This run series determines the strain along [0001] under uniaxial stress at which the density of FeNi3 (R-3m) reaches 8.894 g/cm³, within 0.020 g/cm³. Each run is a PET-OMat-S calculation in UPET 0.3.1. The available settings are limited to -3.6, -2.4, -1.2 and 0 %.

At 0 %, the first run gives 8.773 g/cm³.

The current value is too low. It is known that stretching a crystal usually lowers its density. The search therefore moves to -2.4 %, which gives 8.900 g/cm³. This value lies within the tolerance. The search is complete after two runs.